Which of 14 crystals that contain nitrogen has a longitudinal speed of sound of 4.18 km/s, within 0.10 km/s? The longitudinal speed of sound is calculated for one candidate at a time with rev-vdW-DF2 in CP2K.

For each candidate, earlier calculations provide the volume per atom:

| candidate | volume per atom (Å³) |
|---|---|
| ZrNbCN (P4/mmm) | 11.8 |
| Si3N4 (I-43d) | 9.7 |
| NbN (NiAs type) | 11.0 |
| GaInN2 (P-4m2) | 13.9 |
| SrZrN2 (R-3m) | 14.7 |
| NbN (I4_1md) | 11.0 |
| HfN (rock salt) | 11.5 |
| YSc2N3 (Immm) | 12.5 |
| InN (wurtzite) | 16.2 |
| ScGaN2 (R-3m) | 10.6 |
| HfTiN2 (P4/mmm) | 10.6 |
| InN (zinc blende) | 16.2 |
| LiCSN (R3m) | 20.1 |
| GaN (zinc blende) | 11.8 |

Earlier results for crystals that contain nitrogen show that those with a larger volume per atom mostly have a lower longitudinal speed of sound. This guides the choice of candidates.

The search begins with InN (zinc blende), which gives 5.34 km/s.

For LiCSN, chosen for its larger volume per atom of 20.1 Å³ after a result that was too high, the calculation gives 4.19 km/s.

Since the result falls within the tolerance of the target, this crystal is the answer and the search ends.